**The minimum direct gap of Bi2TeO6 (Cmce) as a function of biaxial strain in the (100) plane, with a search for a target value**

For Bi2TeO6 (Cmce), I want the biaxial strain in the (100) plane that puts the minimum direct gap at 2.028 eV, within 0.006 eV. The runs use r2SCAN in GPAW 26.7.0. Only the settings -3, -2, -1 and 0 % can be calculated here.

The run at -2 % comes first and gives 2.110 eV. That is too high, and from one run I cannot tell which way to go, so I make a second run at 0 %. It gives 2.030 eV. This is within the tolerance, so I stopped after two runs.